Effective hole mass of WMo3Se3S5 (Pm) as a function of share of S replaced by Te

The question is this. At what share of S replaced by Te does the effective hole mass of WMo3Se3S5 (Pm) reach 1.72 mₑ, within 0.04 mₑ? We answer it with rev-vdW-DF2 calculations in VASP 6.6.1. Bear in mind that the runs are limited to 0, 20, 60, 80 and 100 %.

The first run is at 20 %. It gives 1.00 mₑ.

The value is below the target. To find out which way to move, we add a run at 0 %. This gives 0.87 mₑ.

This is worse, not better. So we switch to the other side, at 80 %. There the value is 1.53 mₑ.

Closer, but not there yet. Going further, to 100 %, gives 1.71 mₑ.

The target is met, so the search finishes.